## Finding the biaxial strain in the (0001) plane that gives Fe3Co10Pt (P3m1) a chosen volume per atom

In this example we want to find the biaxial strain in the (0001) plane at which the volume per atom of Fe3Co10Pt (P3m1) comes to 11.340 Å³, within 0.030 Å³. We answer this with calculations using PBEsol in the unnamed plane-wave code. Only -2, -1, 0, +1 and +2 % are available as settings for the runs, and any answer must be chosen from among them.

To get started, we calculate at −1 % and obtain 10.875 Å³. With a value that is too low, we can use what physics tells us to pick the next setting. In this case stretching a crystal usually gives it more volume, which points toward 0 %, and that setting gives 11.030 Å³. The last two runs define a straight line that crosses the target at around +2.0 %. At +2 %, the closest setting to that, the result is 11.324 Å³. The result lies within the tolerance, which means the search is finished. Reaching 11.340 Å³ took three runs.